## Search over strain along [001] under uniaxial stress for a set band gap of SnSiO4 (Cmmm)

The question is which strain along [001] under uniaxial stress brings the band gap of SnSiO4 (Cmmm) to 2.53 eV, within 0.01 eV. Calculations with r2SCAN in GPAW answer it. The geometries are PBE-relaxed. The set of possible settings is limited to -1, -0.5, 0, +0.5 and +1 %.

The first run, at +0.5 %, gives 2.56 eV. The result lies above the target. With one point, the trend is unknown. The next run, at -0.5 %, gives 2.61 eV.

Fitting a straight line to the last two points puts the target at about +1.10 %. The run at +1 %, the nearest option, gives 2.53 eV. This matches the target within the tolerance. The search ends here.

The table lists every run described above, in the order made.

```
strain (%)  band gap (eV)
0.5                  2.56
-0.5                 2.61
1                    2.53
```